Finding a given minimum direct gap among crystals of three elements

We look for a minimum direct gap of 1.943 eV, within 0.100 eV, among 8 crystals of three elements. Each candidate gets its own B3LYP calculation in VASP 6.6.1. The crystal structures were relaxed beforehand with PBE.

Each candidate's mean atomic mass is already available. The table shows it:

| candidate | mean atomic mass (u) |
|---|---|
| ZrTi3O8 (Cmmm) | 30.23 |
| TiSn3S8 (R-3m) | 55.04 |
| RbHO (P2_1/m) | 34.16 |
| HfSn3S8 (R-3m) | 65.92 |
| ZrSn3S8 (R-3m) | 58.65 |
| Y2ZrO5 (Cmcm) | 43.63 |
| Ba3WS6 (Fm-3m) | 78.82 |
| ScTaO4 (P-4m2) | 48.32 |

The choice is guided by earlier results. For crystals of three elements, a higher mean atomic mass mostly means a smaller minimum direct gap. We start with Y2ZrO5, which gives 6.305 eV. The result is above the target, so we pick a crystal with a higher mean atomic mass. This is HfSn3S8, with 65.92 u. It yields 1.998 eV. The search ends with HfSn3S8, at 1.998 eV, after two runs.